Matching a required effective hole mass within crystals of four elements

Using PBEsol in Quantum ESPRESSO 7.5, we calculate the effective hole mass of 9 crystals of four elements in sequence until one reaches 0.5 mₑ within 0.1 mₑ.

The table lists the band gap for every candidate, taken from previous calculations.

| candidate | band gap (eV) |
|---|---|
| ZrSi2GeO8 (Cmm2) | 2.441 |
| ZrHfGeO6 (P3m1) | 2.168 |
| HfTiGe2O6 (Amm2) | 2.499 |
| Y3AlGa2N6 (Cm) | 1.597 |
| BaSc2HfO6 (I-42m) | 3.286 |
| CsKH2F4 (I422) | 6.507 |
| CaBeSeS (P3m1) | 1.636 |
| ScAlGaN3 (I4mm) | 0.728 |
| Al2Ga2P3Cl3 (C2) | 1.068 |

Guided by earlier results for crystals of four elements, in which the effective hole mass is mostly larger where the band gap is larger, the search proceeds accordingly.

For CsKH2F4, the first candidate, the effective hole mass comes out as 2.9 mₑ. Too high: the next candidate needs a smaller band gap. CaBeSeS, at 1.636 eV, yields 1.1 mₑ. This is too high, so a crystal with a smaller band gap follows: ScAlGaN3, with 0.728 eV. It gives 0.3 mₑ. A linear estimate from the last two results places the target near a band gap of 0.955 eV. The closest remaining candidate, Al2Ga2P3Cl3 at 1.068 eV, yields 0.5 mₑ. With the target of 0.5 mₑ met, this crystal is the one sought, found after four runs.